The aim is to establish, by PBEsol calculations in the unnamed code, the strain along [001] under uniaxial stress at which the maximum zone-centre phonon frequency without LO shift of NiSi2 (fluorite) equals 342 cm⁻¹ to within 2 cm⁻¹. For this study, calculations are possible at -3, -2, -1 and 0 % and at no other setting.

The first run, at 0 %, gives 331 cm⁻¹.

The initial run was made at a limit of the range, and its value is below the target. With only one side left to explore, the next run is -1 %. The result is 342 cm⁻¹.

That is within tolerance. The required setting is -1 %, giving 342 cm⁻¹ against a target of 342 cm⁻¹, found in two runs.